At which biaxial strain in the (0001) plane does the volume per atom of ScAlN2 (P3m1) reach 12.760 Å³, within 0.007 Å³? PW91 calculations in SIESTA answer this. No setting other than 0, +0.8, +1.6 and +2.4 % can be run.

Starting point: 0 %, giving 12.616 Å³.

The current result is too low. Because stretching a crystal usually gives it more volume, the step goes to +0.8 %. It gives 12.687 Å³.

A straight line through the last two results points to roughly +1.62 %. We take +1.6 %, the nearest setting available, and get 12.736 Å³.

Right direction, too small a step. The next run is further on, at +2.4 %, and gives 12.758 Å³.

The result is close enough to 12.760 Å³, and the search ends here.